Question: at which biaxial strain in the (001) plane does the in-plane stress of Cu3Pd (Cu3Au type) reach -3.2 GPa, within 0.5 GPa? Answered by calculations with LDA in GPAW. Runs can be made only at -2, -1, +1 and +2 %.

Run 1 (+1 %): 1.6 GPa. Result so far: too high. Known relation: more stretching needs more tensile stress. Next setting accordingly: -1 %. Value: -1.9 GPa. The linear estimate is about -1.7 %, and the nearest setting available is -2 %. It gives -4.3 GPa. The available settings do not reach -3.2 GPa within the tolerance. The bracketing neighbours are -2 % and -1 %, and the closer of the two is -2 %, with -4.3 GPa. Joining the two results by a straight line, the target corresponds to about -1.5 %.